### Searching among crystals of three elements for a crystal with a prescribed transverse speed of sound

Which of 8 crystals of three elements has a transverse speed of sound of 3.42 km/s, to within 0.06 km/s? To answer this, the transverse speed of sound is calculated candidate by candidate with PET-OMat-S, using UPET. The table below gives, for each candidate, the volume per atom obtained in earlier calculations.

| candidate | structure | volume per atom (Å³) |
|---|---|---|
| CoAg2Sn2 | P-6m2 | 19.3 |
| Al4Te3S | Pm-3m | 23.6 |
| LiSbTe2 | Imma | 28.6 |
| ZrNb4N5 | C2/m | 11.3 |
| Ta8Ni3Pt | I4/m | 16.2 |
| YPt3B | R-3m | 16.3 |
| ZnCo3N | Pm-3m | 10.5 |
| NiAgRu2 | P4/mmm | 13.9 |

The choice of candidate follows a trend seen in earlier results for crystals of three elements: where the volume per atom is larger, the transverse speed of sound is mostly lower. The first candidate is NiAgRu2, for which the transverse speed of sound comes out as 2.54 km/s. This is too low, so the next candidate should have a smaller volume per atom. We choose ZnCo3N, whose volume per atom is 10.5 Å³, and obtain 3.44 km/s. This lies within the tolerance around the target of 3.42 km/s, so this crystal is the one sought, found after two runs.